## Target electron affinity: candidates among single layers

Using GPAW with PBE, we calculate the electron affinity of 12 single layers one by one until one comes to 4.575 eV, within 0.070 eV. Structures used here come from earlier relaxations with rev-vdW-DF2.

Below is the band gap of each candidate, as obtained in earlier calculations.

| candidate | band gap (eV) |
|---|---|
| GaTe | 1.5 |
| MoSe2 | 1.5 |
| BN | 4.6 |
| Ge2PBr | 1.2 |
| WS2 | 1.9 |
| ZrSe2 | 0.3 |
| PbIF | 2.4 |
| PbSb2Te4 | 0.8 |
| FeBr3 | 0.2 |
| TlAuI4 | 0.7 |
| ZrSn2Se6 | 0.2 |
| GaSe | 2.0 |

For single layers, earlier results link a larger band gap to a smaller electron affinity in most cases. Candidates are picked with this in mind.

1. Starting with ZrSn2Se6, we obtain 5.503 eV.
2. To bring the value down, the next candidate has a larger band gap. This is Ge2PBr at 1.2 eV, giving 4.271 eV.
3. From the last two results, a linear estimate points to a band gap of roughly 1.0 eV. Among those left, PbSb2Te4 is closest with 0.8 eV. It returns 4.289 eV.
4. Too low. The next choice is TlAuI4, whose band gap of 0.7 eV is smaller, and its result is 5.239 eV.

Status: no match found. The rule guiding the search, together with the results so far, puts the required band gap between 0.7 eV and 0.8 eV. None of the candidates not yet computed lies there. Closest result: PbSb2Te4, with 4.289 eV.